This search goes through 10 crystals of space group Pm that contain nitrogen for an effective electron mass of 0.6 mₑ, within 0.1 mₑ. mBJ calculations in VASP 6.6.1 treat one candidate at a time. Before these calculations, each structure was relaxed with r2SCAN. Each candidate's band gap is already known from earlier calculations, as listed below.

| candidate | band gap (eV) |
|---|---|
| ScAl3In4N8 | 1.97 |
| ScGa3N4 | 3.44 |
| ScAl3B4N8 | 3.46 |
| Al4PN3 | 1.50 |
| SiGe4SnN8 | 3.23 |
| YScAl4N6 | 2.28 |
| KNaH4N2 | 4.84 |
| La2Lu2N3F3 | 2.56 |
| AlGa3PN3 | 0.84 |
| Hf3Ge3N8 | 2.37 |

Among crystals of space group Pm that contain nitrogen, a larger band gap has mostly gone with a larger effective electron mass in earlier results. The choice follows this trend.

1. For La2Lu2N3F3, the first candidate, the effective electron mass comes out as 1.4 mₑ.
2. The last result is too high. A smaller band gap points to AlGa3PN3 (0.84 eV), which gives 0.2 mₑ.
3. The last two results, joined by a straight line, reach the target at a band gap of about 1.41 eV. Of those left, Al4PN3 (1.50 eV) is closest. It gives 0.3 mₑ.
4. Too low. Next comes YScAl4N6, with a larger band gap of 2.28 eV. Result: 0.6 mₑ.

The result lies within the tolerance, so this is the crystal being sought.